The target is a band gap of 2.381 eV (within 0.040 eV) for SrCaSn2O6 (P4/mmm). Calculations with PBEsol in GPAW 26.7.0 locate the required pressure. The accessible settings are limited to 0, 4, 8 and 12 GPa.

Initially, at 0 GPa, the value is 1.520 eV. An initial calculation at the limit of the range gave a value below the target. Only settings in one direction are therefore left, and 4 GPa follows with 1.834 eV. Linear estimation from the last two points suggests about 11.0 GPa, so 12 GPa is run next, yielding 2.400 eV. This lies within the tolerance of the target, so the search ends after three runs.